## A crystal with a chosen mean nearest-neighbour distance from among crystals that contain oxygen

This section follows a search among 12 crystals that contain oxygen for a mean nearest-neighbour distance of 1.78 Å, within 0.02 Å, in which the candidates are calculated one at a time with PBE+D3 in SIESTA. For guidance we have the mean atomic mass of each candidate, which is known in advance and given in the following table.

| candidate | structure | mean atomic mass (u) |
|---|---|---|
| NaAlO2 | R-3m | 20.5 |
| In2O3 | R-3c | 55.5 |
| CdSO4 | Pmn2_1 | 34.7 |
| SrO2 | I4/mmm | 39.9 |
| Si2GeSnO8 | Pmmm | 31.3 |
| ZnO | zinc blende | 40.7 |
| SnO2 | rutile | 50.2 |
| SiO2 | I4_1/amd | 20.0 |
| MgZn2CdO4 | P4/mmm | 41.4 |
| Ba4SrCdO6 | Pmmm | 70.4 |
| CdBiBrO2 | P2_1/m | 86.7 |
| SrMg2CO | P3m1 | 32.8 |

Among crystals that contain oxygen, a higher mean atomic mass has mostly gone together with a larger mean nearest-neighbour distance in earlier results. The search makes use of this tendency. Taking Ba4SrCdO6 as the first candidate, we obtain a mean nearest-neighbour distance of 2.59 Å. As the last result is too high, we move to SiO2, whose mean atomic mass is lower at 20.0 u, and obtain 1.77 Å. The value lies within the tolerance, so this is the crystal the search was meant to find.